At which strain along [11-20] under uniaxial stress does the volume per atom of ZnAlGaO4 (R3m) come to 10.664 Å³, within 0.007 Å³? We answer this with PBE calculations in VASP. Calculations are available only at -3, -1.5, 0, +1.5 and +3 %.

Starting at 0 %, we obtain 10.699 Å³. It is known that stretching a crystal usually gives it more volume. As the result was too high, the search moved to -1.5 % and obtained 10.662 Å³. With this, the search for 10.664 Å³ is complete after two runs.